**Screening crystals that contain phosphorus for a crystal with a given minimum direct gap**

Using PBEsol in the unnamed code, we calculate the minimum direct gap of 10 crystals that contain phosphorus one by one until a value of 1.14 eV, within 0.04 eV, turns up.

From earlier calculations, the mean nearest-neighbour distance of each candidate is already known:

| candidate | structure | mean nearest-neighbour distance (Å) |
|---|---|---|
| Ga7As6P | R3 | 2.42 |
| Al3InAs2P2 | C2 | 2.41 |
| B4PN3 | P-43m | 1.66 |
| CdP2 | Pna2_1 | 2.29 |
| Al2GaB3P6 | P3m1 | 2.09 |
| Sr2ZnAsP | Cmc2_1 | 2.70 |
| B3P2N | Cmc2_1 | 1.71 |
| AlGa2InP4 | Amm2 | 2.38 |
| Al4As3P | Amm2 | 2.42 |
| Al2In2AsP3 | Amm2 | 2.43 |

Earlier results for crystals that contain phosphorus point to a trend. A larger mean nearest-neighbour distance mostly comes with a smaller minimum direct gap, so we pick candidates accordingly. We start with Ga7As6P. Its minimum direct gap comes out as 0.61 eV. That's too low, so next is a crystal with a smaller mean nearest-neighbour distance: Al2GaB3P6, at 2.09 Å. It gives 0.69 eV. The result is below the target, which points to a crystal with a smaller mean nearest-neighbour distance. For B3P2N, with a mean nearest-neighbour distance of 1.71 Å, the value obtained is 1.71 eV. The search comes up empty this time. Every result so far, together with the rule we followed, points to a mean nearest-neighbour distance between 1.71 Å and 2.09 Å for the wanted crystal. Yet no untried candidate has a value in that window. Al2GaB3P6 came closest, with 0.69 eV.